## Mean nearest-neighbour distance among crystals that contain molybdenum

Problem: which of 11 crystals that contain molybdenum has a mean nearest-neighbour distance of 2.51 Å, to within 0.03 Å? We calculate the mean nearest-neighbour distance with PET-OMat-S in UPET 0.3.1, one candidate at a time.

The table lists the mean atomic mass of the candidates, which is known in advance.

```
candidate  structure  mean atomic mass (u)
MoN2        P6_3/mmc                    41
NbAl3Mo4      P4/mmm                    70
CrAlMo          I4mm                    58
Ta2HgMo      Heusler                   165
Nb2W2Mo           Cm                   130
Ca2TiMoO6       I4/m                    32
Ti3MoGe2       P-3m1                    64
AlPtMo6         Pm-3                   100
VMoGe4        Pmc2_1                    73
Co3Mo          P-6m2                    68
NbWMo2          Cmm2                   117
```

Earlier results for crystals that contain molybdenum show that those with a higher mean atomic mass mostly have a larger mean nearest-neighbour distance. We use this to decide which candidate to try next.

We start with VMoGe4 and obtain 2.59 Å. The value exceeds the target, so Co3Mo, with a lower mean atomic mass of 68 u, comes next and gives 2.49 Å. So this is the crystal we were looking for.